## Finding the pressure that gives RbI (rock salt) a chosen minimum direct gap

Calculations with PBEsol in VASP are used to find the pressure at which the minimum direct gap of RbI (rock salt) comes to 4.076 eV, within 0.020 eV. The choice is limited to 0, 1, 2 and 4 GPa, since these are the only settings at which runs can be made.

At 0 GPa, the first run yields 3.786 eV.

A result below the target from the first run, made at an extreme setting, leaves only one side of the range to explore. The search therefore moves to 2 GPa, where the value is 4.063 eV. The result lies within the tolerance, and the search stops here.